Using PBEsol in VASP 6.6.1, we vary the pressure for InCuO (Cmme) until its lattice parameter c comes to 3.37 Å, within 0.05 Å. Only the settings 0, 5, 10 and 15 GPa are available for runs.

At 0 GPa, the first result is 4.04 Å. So far the result is too high, and pressure usually shortens the lattice parameters. That points to 5 GPa as the next setting. It gives 3.34 Å. This is within the tolerance, so the search ends here.